I wanted to find the biaxial strain in the (001) plane at which MnCoNi3Pt3 (P-4m2) has a density of 15.20 g/cm³, give or take 0.02 g/cm³, and used LDA in the unnamed plane-wave code to get there. I can only run the calculations at -2.25, -1.5, -0.75 and 0 %, so the answer has to come from one of those settings.

I started at −2.25 % and got 15.37 g/cm³. So far the value is too high. We know that stretching a crystal usually lowers its density, so the next setting I tried was −0.75 %. It gave 15.15 g/cm³. Since −2.25 % and −0.75 % bracket the target, the next run was at −1.5 %, between the two. That gives 15.26 g/cm³. The target of 15.20 g/cm³ lies between the results for −1.5 % and −0.75 %, which are neighbouring settings, but neither result is within the tolerance. The closer one is −0.75 %, with 15.15 g/cm³. A straight line between the two results reaches the target at about −1.09 %.